The aim was to find the strain along [001] under uniaxial stress at which the volume per atom of HfO2 (P2_1/c) reached 11.07 Å³ within 0.01 Å³. This was determined from PBEsol calculations in VASP 6.6.1. The grid of settings comprised -3, -2, -1 and 0 % only.

Starting at 0 %, we obtained 11.28 Å³. The result was too high. It is known that stretching a crystal usually gives it more volume. The search therefore moved to -1 %, and this run gave 11.22 Å³. According to a linear estimate based on the last two runs, the target lay at about -3.5 %. The next run was therefore made at -3 %, giving 11.07 Å³. This lay close enough to the target of 11.07 Å³, and the search stopped after three runs.